We need the strain along [1-100] under uniaxial stress that brings the volume per atom of FeCO3 (R-3c) to 9.720 Å³, within 0.010 Å³. Runs are made with r2SCAN in VASP 6.6.1. Results can be obtained only for -3, -1.5, 0, +1.5 and +3 %.

Run 1 at -3 % gives 9.512 Å³. It is known that stretching a crystal usually gives it more volume. The value is too low, so 0 % is the next setting. It gives 9.586 Å³. The change helped but fell short. A run further out, at +3 %, gives 9.721 Å³. The result is close enough to 9.720 Å³. The search ends here, after three runs.